# Finding the biaxial strain in its plane that gives InS (single layer) a chosen minimum optical phonon frequency

This example asks at which biaxial strain in its plane the minimum optical phonon frequency of InS (single layer) equals 41.96 cm⁻¹, to within 0.60 cm⁻¹. We answer it by calculations in UPET 0.3.1 with PET-OMat-S. Calculations are available only at the following settings: -1.5, -0.75, 0, +0.75 and +1.5 %.

A first run at 0 % yields 35.83 cm⁻¹.

Too low, then. One result alone does not show the direction, so the next run is at +0.75 %. The result is 40.79 cm⁻¹.

The last step went the right way but not far enough, so the next run is at +1.5 %, further on. It gives 42.34 cm⁻¹.

The search therefore ends after three runs, since the result is within the tolerance.

For exactly 41.96 cm⁻¹, interpolation between the runs gives about +1.316 %.